This page tracks a search: what isotropic strain brings the shortest interatomic distance of AgBr (rock salt) to 2.813 Å, to within 0.010 Å? The calculations use PBE in the unnamed code. We can run the calculations only at -3.71, -0.93, 0 and +2.95 %.

We start at +2.95 % and get 3.007 Å.

With the value too high, we turn to -0.93 %, because stretching the lattice lengthens the bonds. This run gives 2.893 Å.

The linear estimate from the last two runs points to about -3.65 %, so we run the nearest setting, -3.71 %, and get 2.812 Å.

With this result inside the tolerance, the search is complete.